The search covers 13 crystals of space group Pmm2, and ends when a candidate with a volume per atom of 11.6 Å³, within 0.5 Å³, is found. Each MACE-MPA-0+D3(BJ) calculation is done in MACE 0.3.16.

The candidates are listed below with their mean atomic mass, which is already known.

| candidate | mean atomic mass (u) |
|---|---|
| Al2Ga4AsP5 | 46.89 |
| Ti2BrN2Cl | 39.85 |
| AlIn3As2P2 | 72.90 |
| KLaZr2O6 | 45.64 |
| TaNb3Sb4 | 118.34 |
| InB3AsN3 | 33.02 |
| GaB3AsN3 | 27.39 |
| ZrSnPb2O6 | 72.03 |
| AlB3AsN3 | 22.04 |
| HfTi2GeO8 | 39.57 |
| BaTiSO2 | 49.85 |
| BaSrZrTiO6 | 46.00 |
| Al2In2Sb3P | 84.98 |

Among crystals of space group Pmm2, a higher mean atomic mass has mostly gone with a larger volume per atom in earlier results. The search uses this to pick the next candidate.

The first calculation, for AlIn3As2P2, gives a volume per atom of 25.6 Å³.

The value is above the target. The next candidate has a lower mean atomic mass: AlB3AsN3, at 22.04 u, which gives 11.9 Å³.

This is the crystal that matches 11.6 Å³, so the search finishes here.